We search 14 films with (11-20) faces for one with an ionisation energy of 4.71 eV, within 0.07 eV, and calculate each candidate in turn with PBE in GPAW. The crystal structures used here are relaxed beforehand with PBEsol. Earlier calculations give the band gap for every candidate, as the following table shows.

```
candidate        crystal structure                    film  band gap (eV)
GaAs(11-20)               wurtzite                  12.0 Å            1.2
Si5Sn(11-20)                  P3m1         5.9 Å, H-capped            1.6
Ga2AsN(11-20)                 P3m1                   3.6 Å            2.1
AlGaSbP(11-20)                P3m1                   8.2 Å            1.3
LiAlO2(11-20)                 R-3m                   5.6 Å            3.5
BaHfS3(11-20)                 P3m1                   4.4 Å            2.8
Na3YCl6(11-20)                 R-3                   3.5 Å            4.3
Y2ScBiN4(11-20)                  –  8 Å, Bi at the surface            1.3
Al2BiAs(11-20)                P3m1                   4.2 Å            1.6
Si3Ge(11-20)                  P3m1         5.8 Å, H-capped            2.3
In2SbN(11-20)                  R3m                   3.9 Å            1.1
ZnSiN2(11-20)                 P3m1                   9.1 Å            1.1
Ca2SbCl(11-20)                P3m1                   9.2 Å            1.3
AlGaSbAs(11-20)               P3m1                   8.4 Å            1.2
```

The choice of candidates follows earlier results for films with (11-20) faces, in which those with a larger band gap mostly show a higher ionisation energy.

The first candidate is Na3YCl6(11-20), and its ionisation energy comes out as 6.50 eV.

Since the value is too high, we try Ga2AsN(11-20), which has a smaller band gap (2.1 eV). It gives 5.16 eV.

This is too high, so we move to a crystal with a smaller band gap: Si5Sn(11-20), with 1.6 eV. It gives 4.75 eV.

This is the crystal we look for, and no further candidates are needed.